Which of the 8 crystals of space group R-3 reaches a density of 2.631 g/cm³, within 0.100 g/cm³? The candidates are calculated in turn with SevenNet-0, using SevenNet.

The following table gives the known mean atomic mass of every candidate.

| candidate | mean atomic mass (u) |
|---|---|
| LiBiO3 | 52.8 |
| ZnGeO3 | 37.2 |
| CaAl2SnO6 | 30.9 |
| Li8TiO6 | 13.3 |
| WTeO6 | 50.9 |
| MgSnB2O6 | 26.1 |
| SnPb6Te7 | 161.1 |
| Y2PtSnO6 | 58.8 |

Earlier results for crystals of space group R-3 show that those with a higher mean atomic mass mostly have a higher density. This guides the choice of the next candidate.

Starting with MgSnB2O6, the density is found to be 4.345 g/cm³.

The value is above the target, which points to a lower mean atomic mass. Accordingly, Li8TiO6 (mean atomic mass 13.3 u) is calculated and gives 2.585 g/cm³.

With this value the target of 2.631 g/cm³ is met within the tolerance, and this crystal is taken as the one sought.